Search over strain along [010] under uniaxial stress for a target band gap of Ga7InSe4S4 (Cm)

At which strain along [010] under uniaxial stress does the band gap of Ga7InSe4S4 (Cm) reach 0.86 eV, within 0.02 eV? Calculations with PBE+D3(BJ) in GPAW are used to find it. Runs are possible at -2, -1, 0, +1 and +2 % only.

A first calculation at 0 % yields 1.04 eV. This is above the target. One run does not show which way to go, so a second run is made at -1 %. It gives 1.13 eV. A linear estimate from the last two runs puts the target near +2.0 %. The next run is at +2 %, the closest setting available, and gives 0.87 eV. That meets the target of 0.86 eV. Search complete.

The runs are summarized below in the order in which they were performed.

```
strain (%),band gap (eV)
0,1.04
-1,1.13
2,0.87
```